The question is which of 11 crystals that contain carbon has a density of 10.5 g/cm³, within 0.2 g/cm³. I calculated the density for one candidate at a time, with SevenNet-l3i5 in SevenNet 0.13.0. This table lists the known mean atomic mass of every candidate.

| candidate | structure | mean atomic mass (u) |
|---|---|---|
| Al2TeC | R3m | 48 |
| HfNbAlC | P-6m2 | 78 |
| RuMoCN | P6_3mc | 56 |
| Si6GeC | Pm | 32 |
| Si4SnC5 | R3m | 29 |
| Li6SeC | R-3m | 17 |
| HfTaSnC | P3m1 | 123 |
| Sc3SnC | Pm-3m | 53 |
| Cd3Sn3B2C2 | P-6m2 | 74 |
| Si16Ge3C | P1 | 34 |
| Si7SnC8 | R3m | 26 |

Among crystals that contain carbon, a higher mean atomic mass mostly goes with a higher density. That is what earlier results show. It guided my choice here.

Si6GeC came first. Its density is 2.9 g/cm³. Too low, so I picked HfTaSnC, whose mean atomic mass is higher at 123 u. Its result is 10.4 g/cm³. So this is the crystal that meets 10.5 g/cm³.